At which biaxial strain in the (100) plane does the density of Ag3Sb (Pmm2) reach 9.118 g/cm³, within 0.010 g/cm³? This section answers the question with PBE calculations in Quantum ESPRESSO 7.5. Calculations are available only at -2, -1, 0, +1 and +2 %.

Beginning at 0 %, the calculation returns 9.192 g/cm³. It is known that stretching a crystal usually lowers its density. Given a result that is too high, the search continued with +2 %, which gave 9.029 g/cm³. From a linear estimate through the last two points, the target lies at about +0.9 %. The next run therefore uses +1 % and gives 9.112 g/cm³. This meets the target 9.118 g/cm³ within the tolerance, and no further run is needed.